**Matching a required maximum atomic spin moment of NiH (rock salt) through the share of Ni replaced by Co**

The aim of this part was to find the share of Ni replaced by Co at which the maximum atomic spin moment of NiH (rock salt) reached 1.438 μB, within 0.001 μB. To answer this, calculations were run with r2SCAN in VASP. Before these calculations, all structures had been relaxed with PBEsol. We were able to run the calculations at 25, 50, 75 and 100 % and at no other settings.

The search began at 25 %, with a result of 1.688 μB. The value from the first run was too high, and that run had been made at one end of the range of settings. This left only settings on one side, and of these 50 % was run next, giving 1.451 μB.

Since the last step moved toward the target without reaching it, the next run was made further on, at 75 %, and gave 1.438 μB. Since this lay within the tolerance, no further runs were needed, and three runs had been made in total.